### Screening crystals that contain gallium by minimum direct gap

Candidates: 10 crystals that contain gallium. Target minimum direct gap: 1.558 eV, within 0.060 eV. Method: r2SCAN in VASP 6.6.1, one candidate at a time. The table lists the volume per atom for each candidate. The values come from earlier calculations.

| candidate | volume per atom (Å³) |
|---|---|
| La2YGaO6 (R-3) | 13.56 |
| Ga4InN5 (I-4m2) | 12.22 |
| GaIn2As2P (Imm2) | 25.57 |
| Y3Al3Ga2N8 (Pm) | 13.19 |
| GaP (zinc blende) | 20.26 |
| ScAlGaInAs4 (Pm) | 25.59 |
| Sc2AlGa3N6 (P2/m) | 9.98 |
| AlGaAg2S4 (I-42m) | 21.26 |
| ScNb2GaO8 (C222) | 12.77 |
| Ga2InAsP2 (I-4m2) | 22.83 |

Earlier results for crystals that contain gallium show a trend. Those with a larger volume per atom mostly have a smaller minimum direct gap. This guides the choice. GaIn2As2P is calculated first. It gives 0.459 eV. The result falls short of the target. So the search moves to a smaller volume per atom, picking AlGaAg2S4 (21.26 Å³). The result is 1.548 eV. This is the crystal that was looked for. The search took two runs.